Among 10 crystals that contain gallium, we look for one with a minimum direct gap of 5.95 eV, within 0.06 eV. Each candidate is calculated in turn with rSCAN in GPAW. Each crystal structure had been relaxed with r2SCAN beforehand. Below, the mean atomic mass is listed for each candidate. These values are already known.

```
candidate    structure  mean atomic mass (u)
AlGa4InP6         P3m1                  50.5
Al5Ga3As8         P3m1                  59.0
GaCuO2        P6_3/mmc                  41.3
Sc3Al3Ga2P8       Cmm2                  37.7
GaInSe2           I222                  85.6
GaF3              R-3c                  31.7
Mg2GaCuSe4       I-42m                  62.2
GaAlP2            P3m1                  39.7
AlGa2In3P6          Pm                  58.1
GaBAsP            Pmm2                  46.6
```

Among crystals that contain gallium, a higher mean atomic mass has mostly gone with a smaller minimum direct gap in earlier results, and the search uses this. The first candidate is GaInSe2, with a minimum direct gap of 0.20 eV. The last value is too low. A lower mean atomic mass points to Sc3Al3Ga2P8, at 37.7 u, which gives 1.16 eV. The result is below the target. We turn to GaF3, whose mean atomic mass is lower at 31.7 u, and obtain 5.94 eV. The search stops here, since this crystal meets the requirement. It took three runs.